### A target effective hole mass among crystals of three elements

The question now is which of 10 crystals of three elements has an effective hole mass of 0.245 mₑ, to within 0.010 mₑ. I calculate the effective hole mass with r2SCAN+D3(BJ) in GPAW, one candidate at a time. These values rest on structures that had already been relaxed, using r2SCAN rather than the present method.

For each candidate the minimum direct gap is already available from earlier calculations. I list them here.

```
candidate  structure  minimum direct gap (eV)
AlGa5N6           R3                    2.872
Li6ZnS4       P6_3mc                    3.514
Cd2TeSe           Cm                    0.920
Ga5As3P2        Imm2                    1.517
Al5As3P2        Imm2                    1.803
Ga2BN3            R3                    3.129
Al3SbAs2       I-4m2                    1.629
AlAuSe2        I-42d                    0.634
Al3As2P        I-4m2                    2.191
Al3As2P         P3m1                    2.749
```

For crystals of three elements, I know from earlier results that the effective hole mass mostly rises with the minimum direct gap. Where I need a larger effective hole mass, I pick a candidate whose minimum direct gap is larger.

To begin, I calculate Ga5As3P2 and obtain an effective hole mass of 0.200 mₑ.

That is too low, so I turn to a crystal with a larger minimum direct gap: Al5As3P2, at 1.803 eV. It gives 0.355 mₑ.

Drawing a straight line through the two latest points, I expect the target at a minimum direct gap of about 1.600 eV. I take Al3SbAs2, at 1.629 eV, the nearest one left, and obtain 0.242 mₑ.

This is near enough to 0.245 mₑ, and I take this crystal as the one sought.